The question is at which strain along [100] under uniaxial stress the density of Zr2Hf3N5 (C2/m) reaches 11.12 g/cm³, within 0.01 g/cm³. Calculations with PBE in VASP 6.6.1 answer it. Calculations are available only at -3, -2, -1 and 0 %, so the answer must be chosen from these settings.

The first run, at 0 %, gives 11.04 g/cm³. The value so far is too low. Since stretching a crystal usually lowers its density, the next run uses -1 %, which gives 11.08 g/cm³. A linear estimate from the last two results puts the target at about -2.0 %, so the run is made at -2 %, the closest setting available, and gives 11.12 g/cm³. With this result inside the tolerance, the search stops.